Searching among crystals that contain iodine for a wanted band gap

The question here was which of the 11 crystals that contain iodine reaches a band gap of 1.070 eV to within 0.100 eV. I used LDA in GPAW 26.7.0 and calculated the candidates one after the other.

I started from earlier calculations of the formation energy, which I collected for all candidates in this table:

```
candidate,formation energy (eV/atom)
CsPbIBr2 (P4/mmm),-1.429
Cs2SnPbI6 (Pmc2_1),-1.319
K2ICl (C2/m),-1.933
Tl2ICl (R-3m),-0.903
Au2ICl (R-3m),-0.019
In2IBr (Cm),-0.755
Pb4ICl7 (Pm),-1.283
Cs2FeAsI (Ima2),-0.488
CsKHI (P4mm),-0.984
Sn2AsI (R-3m),-0.322
CsPbI2Br (P4/mmm),-1.351
```

My choice was guided by a trend in earlier results for crystals that contain iodine: those with a higher formation energy mostly have a smaller band gap.

1. I began the search with Tl2ICl and obtained 1.491 eV.
2. The value was too high. I therefore picked Cs2FeAsI, with a higher formation energy of -0.488 eV/atom, and got 0.000 eV.
3. From a linear estimate based on the last two results, the target should lie near a formation energy of -0.786 eV/atom. The closest remaining candidate was In2IBr, at -0.755 eV/atom, which gave 0.575 eV.

In the end, the search gave no crystal in the range I needed. My results and the search rule placed the wanted formation energy between -0.903 eV/atom and -0.755 eV/atom, and none of the candidates still open to me has a value there. The nearest result I obtained belongs to Tl2ICl, with 1.491 eV.